The question now is at which biaxial strain in the (11-20) plane the strain normal to the plane of Ti3Co7Mo3 (R3m) reaches 0.5 %, to within 0.1 %. I answer it with PBEsol calculations in the unnamed code. Keep in mind that the only settings I am able to compute are -1.5, -0.75, +0.75 and +1.5 %.

I begin at +0.75 %, which gives -0.5 %. I have a value that is too low. Because a crystal that is stretched in a plane usually gets thinner across it, the next setting to try is -1.5 %, and it yields 1.1 %. From a straight line through the two latest points I estimate about -0.66 %. So I run at -0.75 %, the nearest setting available, and find 0.5 %. This is near enough to 0.5 %, and the search is finished.

Here I summarise all of the runs above, keeping the order in which I made them.

| strain (%) | normal strain (%) |
|---|---|
| 0.75 | -0.5 |
| -1.5 | 1.1 |
| -0.75 | 0.5 |